Aim: the strain along [100] under uniaxial stress that brings the volume per atom of BaZrNi8Sn2 (Cmmm) to 15.70 Å³, within 0.01 Å³. Method: MACE-MPA-0 in MACE 0.3.16. The protocol allows runs at -2.25, -1.5, -0.75 and 0 % and at no other settings.

Run 1 is at 0 %. It gives 15.81 Å³. The result so far is too high. Since stretching a crystal usually gives it more volume, I move to -1.5 %, which gives 15.73 Å³.

Drawing a straight line through the last two runs puts the target at roughly -2.06 %. I take -2.25 %, the nearest available, and get 15.70 Å³. This is close enough to 15.70 Å³, so no further run is needed.